## Tuning the density of states near the Fermi level of Hf2P (P-62m) by biaxial strain in the (0001) plane

At which biaxial strain in the (0001) plane does the density of states near the Fermi level of Hf2P (P-62m) equal 0.798 states/eV per atom, within 0.020 states/eV per atom? The question is answered by r2SCAN calculations in GPAW. No settings other than -1.5, 0, +1.5 and +3 % are accessible to calculation.

The first run, at 0 %, gives 0.614 states/eV per atom.

Since the value is too low and its dependence on the setting is not yet known, a further run is made at -1.5 %. It gives 0.512 states/eV per atom.

A linear estimate from the last two runs places the target near +2.7 %. The closest available setting is +3 %, which gives 0.868 states/eV per atom.

A straight line through the last two runs reaches the target at about +2.1 %. The nearest available setting, +1.5 %, gives 0.760 states/eV per atom.

For +1.5 % the result was 0.760 states/eV per atom, the closest obtained to the target of 0.798 states/eV per atom. It nevertheless lies outside the tolerance, as does the result for the other neighbouring setting, and no setting between +1.5 % and +3 % is available. Linear interpolation between them gives about +2.0 %.

The table below lists each run in the sequence in which it was performed.

```
strain (%)  DOS within 0.2 eV of the Fermi level (states/eV per atom)
0                                                               0.614
-1.5                                                            0.512
3                                                               0.868
1.5                                                             0.760
```